The goal is a volume per atom of 12.14 Å³ for ZrN (rock salt), within 0.05 Å³. We vary the share of N replaced by C and calculate with PBE in VASP. Calculations are available only at 0, 33.3, 66.7 and 100 %.

Run one uses 66.7 % and gives 12.76 Å³. The value lies above the target. A second run, at 0 %, gives 12.14 Å³ and shows the direction. It matches the target of 12.14 Å³ within the tolerance. No further runs are needed.